### Which biaxial strain in the (001) plane gives the wanted mean nearest-neighbour distance for BaSrZrHfO6 (F-43m)

This search looks for the biaxial strain in the (001) plane that gives BaSrZrHfO6 (F-43m) a mean nearest-neighbour distance of 2.213 Å. The tolerance is 0.002 Å. Each run uses r2SCAN in VASP 6.6.1. Only -2, -1, 0, +1 and +2 % can be used. Other settings are not available for runs.

First run: at -1 %, the value is 2.228 Å. So far the result is too high. Since stretching a crystal usually moves its atoms apart, the search moves to -2 %. That run gives 2.212 Å. That is close enough to 2.213 Å. No further runs are needed.